Calculations with HSE06@PBE in GPAW are used to find the biaxial strain in the (010) plane that brings the minimum direct gap of MgZnSeS (Pmm2) to 2.858 eV within 0.010 eV. The calculations were performed on structures that had been relaxed beforehand with PBEsol. Calculations are available only at the following settings: 0, +0.8, +1.6 and +2.4 %.

An initial run is made at +0.8 % and gives 3.086 eV. Since the result exceeds the target and the direction is not yet known, a further run is made at +2.4 %, giving 2.854 eV.

The result is close enough to the target, and the search stops after two runs. By interpolation between the runs, a value of exactly 2.858 eV corresponds to about +2.372 %.